How the biaxial strain in the (010) plane is chosen to give RhRu (C2) a wanted mean nearest-neighbour distance

Here it is shown how the biaxial strain in the (010) plane can be found at which the mean nearest-neighbour distance of RhRu (C2) equals 2.625 Å to within 0.002 Å. Each run is a calculation with r2SCAN in VASP 6.6.1. It should be kept in mind that runs are possible at -1, -0.5, 0, +0.5 and +1 % and at no other settings.

The first run is made at 0 %, and a value of 2.648 Å is obtained. So far the result is too high. It is known that stretching a crystal usually moves its atoms apart. Accordingly, -0.5 % is tried next, and 2.637 Å is obtained. By a linear estimate through the last two points, about -1.05 % would be needed. The run is therefore made at -1 %, the nearest available setting, and gives 2.626 Å. The required accuracy has been reached, and the search is finished with three runs.